This search determines the biaxial strain in the (0001) plane that brings the volume per atom of HfTiC (R3m) to 14.79 Å³, within 0.02 Å³. Calculations use PBE and are performed in VASP 6.6.1. Runs are available only at the following settings: -1, -0.5, 0, +0.5 and +1 %.

At 0 %, the calculated value is 14.83 Å³. Because stretching a crystal usually gives it more volume, and the value obtained so far is too high, the search moves to -1 %. This run gives 14.62 Å³.

With the target between the values at -1 % and 0 %, the setting -0.5 % is tried. It gives 14.72 Å³. -0.5 % and 0 % are neighbouring settings, and the target of 14.79 Å³ lies between their results. Neither result is within the tolerance. The closer one is obtained with 0 %: 14.83 Å³. Linear interpolation between the two results reaches the target at about -0.18 %.